**Search among crystals of space group P-6m2 for a crystal with a given maximum zone-centre phonon frequency without LO shift**

I want to find, among 13 crystals of space group P-6m2, one with a maximum zone-centre phonon frequency without LO shift of 930 cm⁻¹, within 30 cm⁻¹. I compute the candidates one after another with rev-vdW-DF2 in Quantum ESPRESSO. Earlier calculations give the following volume per atom for the candidates.

| candidate | volume per atom (Å³) |
|---|---|
| WMoS4 | 17.991 |
| In2SeS | 28.391 |
| Ga2TeSe | 27.871 |
| BN | 8.870 |
| GePbC2 | 18.223 |
| TaWTe4 | 26.586 |
| BSb | 23.046 |
| WMoSe2S2 | 19.233 |
| BP | 16.085 |
| In2TeSe | 33.085 |
| WMoTe2Se2 | 22.990 |
| AlN | 11.919 |
| GaBAsN | 16.256 |

I guide the choice by a trend seen in earlier results for crystals of space group P-6m2: those with a larger volume per atom mostly have a lower maximum zone-centre phonon frequency without LO shift.

For the first candidate, BP, the result is 969 cm⁻¹.

The last value is too high. I continue with GaBAsN, whose volume per atom of 16.256 Å³ is larger, and get 911 cm⁻¹.

The result is close enough to 930 cm⁻¹, so this crystal is my answer.